Which biaxial strain in the (001) plane gives Rb2S (antifluorite) a mean nearest-neighbour distance of 3.33 Å, within 0.01 Å? Runs with PBE in Quantum ESPRESSO 7.5 are carried out until this is settled. The setup permits calculations at -3, -2, -1 and 0 %, and no other values can be chosen.

The run at 0 % serves as a starting point and gives 3.38 Å. Because the current value is too high and stretching a crystal usually moves its atoms apart, the setting is moved accordingly. The run at -2 % gives 3.35 Å. A linear estimate from the last two runs places the target near -3.3 %. We therefore run at -3 %, the closest setting available, and obtain 3.33 Å. Since this is within the tolerance, the search is complete.